Here the search runs over 14 crystals that contain zirconium, seeking a formation energy of -0.907 eV/atom within 0.100 eV/atom. We compute one candidate at a time, with PBEsol in the unnamed code. For reference, the table below lists the volume per atom of every candidate, taken from earlier calculations.

```
candidate          volume per atom (Å³)
Zr2W3N5 (R-3m)                   10.681
Zr2Cu (I4/mmm)                   18.696
ZrSnSe3 (R3m)                    29.308
ZrTiVN3 (Imm2)                    9.929
ZrCu2 (Cmcm)                     15.124
KSrZr2O6 (P4/mmm)                14.270
ZrTiC2 (P-3m1)                   11.327
Zr2HfWO8 (P-4m2)                 10.622
Zr2MoN (P6_3/mmc)                15.546
KScZr2O6 (Amm2)                  13.928
ZrTiNbN3 (Imm2)                  10.559
ZrSiO4 (P-4m2)                   10.021
Zr2TiPdSi4 (Pm)                  15.834
Zr4SeO7 (Pmm2)                   13.471
```

For crystals that contain zirconium, previous results suggest that the formation energy is mostly higher where the volume per atom is larger. The choice is guided by this. We start with Zr2MoN, whose formation energy comes out as -0.737 eV/atom. To bring the value down, we pick ZrCu2, whose volume per atom of 15.124 Å³ is smaller. This yields -0.048 eV/atom. This is a step in the wrong direction: ZrCu2 departs from the target despite the rule of thumb. So the volume per atom does not decide everything, and we carry on. To bring the value down, we pick ZrTiC2, whose volume per atom of 11.327 Å³ is smaller. This yields -0.868 eV/atom. This result is within the tolerance of the target value, so the search stops, having needed three runs.